### Searching films that contain nickel for a target density of states near the Fermi level

Here I try to find, out of 9 films that contain nickel, one whose density of states near the Fermi level is 0.71 states/eV per atom within 0.02 states/eV per atom. Each candidate is calculated separately with PBEsol in the unnamed plane-wave code. I list below the mean nearest-neighbour distance of each candidate, as known from earlier calculations.

\begin{tabular}{lrrr}
\hline
candidate & crystal structure & film & mean nearest-neighbour distance (Å) \\
\hline
Ni3Sn2(100) & Pnma & 14.1 Å & 2.5080 \\
CaZnNiP2(100) & I-4m2 & 3.9 Å & 2.3511 \\
MnFeNi2(001) & – & 9 Å, Mn at the surface & 2.4387 \\
Sc5NiAg4(110) & P4/mmm & 9.3 Å & 2.7350 \\
Co2NiSi6(100) & I4/mmm & 7.5 Å & 2.2920 \\
Mn2Fe3Co5Ni5(010) & – & 9 Å, Mn at the surface & 2.4280 \\
Ni2RuSi6(001) & Immm & 17.4 Å & 2.3408 \\
Ni3Ag2Sn2(010) & Cm & 8.0 Å & 2.4899 \\
HfNi2Si2(100) & I4/mmm & 3.7 Å & 2.3102 \\
\hline
\end{tabular}

My choice was guided by earlier results for films that contain nickel. In these, a larger mean nearest-neighbour distance mostly comes with a higher density of states near the Fermi level.

The first candidate is Mn2Fe3Co5Ni5(010), with a density of states near the Fermi level of 1.20 states/eV per atom. That is too high, so I take a crystal with a smaller mean nearest-neighbour distance next: HfNi2Si2(100), with 2.3102 Å. It gives 0.62 states/eV per atom. A straight line through the last two results puts the target at a mean nearest-neighbour distance of about 2.3285 Å. Of the remaining candidates, Ni2RuSi6(001) comes nearest (2.3408 Å), and it gives 0.34 states/eV per atom. Contrary to the rule of thumb, Ni2RuSi6(001) took the value further from the target. The mean nearest-neighbour distance clearly does not decide everything, and I go on. Since the value is below the target, I choose CaZnNiP2(100), whose mean nearest-neighbour distance is larger at 2.3511 Å. Its result is 0.69 states/eV per atom. So this crystal is the one I was looking for, found after four runs.